The aim here is a density of 9.135 g/cm³ for MoN (WC type), to within 0.020 g/cm³, by adjusting the biaxial strain in the (0001) plane. Each trial is a calculation with LDA in SIESTA 5.4.2. It helps to keep in mind that the calculations cover just 0, +0.8, +1.6 and +2.4 %, and nothing beyond these settings.

At 0 %, the starting point, the result is 9.327 g/cm³. The value so far is too high. Since stretching a crystal usually lowers its density, the next setting to try is +0.8 %, on the side this points to. It gives 9.229 g/cm³.

If the result changed in a straight line, the target would lie at about +1.57 %. The run at +1.6 %, the nearest available setting, gives 9.127 g/cm³. At +1.6 % we get 9.127 g/cm³, close enough to 9.135 g/cm³. The search is complete after three runs.